Data on CuAuSn2 (Imm2): mean nearest-neighbour distance versus biaxial strain in the (100) plane

The search described below seeks the biaxial strain in the (100) plane at which CuAuSn2 (Imm2) has a mean nearest-neighbour distance of 2.74 Å, within 0.01 Å, with every run done with PBE in VASP 6.6.1. Runs are available at -3, -1.5, 0, +1.5 and +3 % and at no other settings, which means the setting in question can only be one of these.

The search begins at 0 %, where the result is 2.69 Å. It is known that stretching a crystal usually moves its atoms apart. With the current value too low, this pointed the search toward +1.5 %, and the run there gave 2.71 Å. A linear estimate from the last two results places the target near +3.8 %. The closest setting available is +3 %, where the value is 2.74 Å. This satisfies the tolerance, and the search is complete.